At what pressure does the volume per atom of WMoP2I2 (Pmc2_1) come to 21.5 Å³, within 0.1 Å³? To answer this, we carried out r2SCAN+D3(BJ) calculations with VASP 6.6.1. Runs could be performed only at 0, 1, 2 and 4 GPa.

At 0 GPa, the first calculation yields 22.5 Å³.

Our value is too high. We know that pressure lowers the volume per atom, so the next setting to try is 2 GPa, and it yields 21.5 Å³. That result lies within the tolerance, so the search stops after two runs.